Picking one of the crystals that contain nitrogen by its mean nearest-neighbour distance

The target is a mean nearest-neighbour distance of 2.2266 Å, with a tolerance of 0.0200 Å. There are 14 crystals that contain nitrogen to choose from. We calculate them one at a time, with PBEsol in VASP 6.6.1. The table below lists the mean atomic mass of every candidate. These values are already known.

| candidate | structure | mean atomic mass (u) |
|---|---|---|
| Y3HfN4 | Cmmm | 62.65 |
| B3As2N | Imm2 | 32.71 |
| GaB2SbN4 | Amm2 | 33.64 |
| MgReN2 | P6_3/mmc | 59.63 |
| ZrHfTaN3 | P-3m1 | 82.11 |
| Ta5NbN6 | P-6 | 90.14 |
| HfW2MoN4 | P-6m2 | 87.27 |
| VRuN | P4/nmm | 55.34 |
| Nb2MoN3 | C2/m | 53.96 |
| Sc3N2 | R-3m | 32.58 |
| Sc3Al2InN6 | Amm2 | 32.31 |
| LiSi2N3 | Cmc2_1 | 17.52 |
| Al2GaAs2N5 | R3m | 34.36 |
| HfNbW2N4 | P3m1 | 86.89 |

For crystals that contain nitrogen, a higher mean atomic mass mostly goes with a larger mean nearest-neighbour distance. Earlier results show this. It helps us pick the next candidate.

We start with Al2GaAs2N5. The calculation gives 1.9309 Å.

The value lies below the target. The next candidate should have a higher mean atomic mass. ZrHfTaN3 has 82.11 u, and it gives 2.2198 Å.

This crystal fits. The search is over.